Ti2Al3Cu (Cm): which biaxial strain in the (010) plane gives a volume per atom of 15.28 Å³, to within 0.02 Å³? Calculations with r2SCAN in GPAW should answer this. Only -1.5, -0.75, 0, +0.75 and +1.5 % can be run, and nothing else is available.

Starting at +0.75 % gives 15.22 Å³.

The result is too low, and stretching a crystal usually gives it more volume. Moved to +1.5 % accordingly, which gives 15.32 Å³. Neither +0.75 % nor +1.5 % is within tolerance, though the target (15.28 Å³) lies between their results and the two are neighbouring settings. The closer of the two is +1.5 %, with 15.32 Å³. By straight-line interpolation the target would be reached near +1.20 %.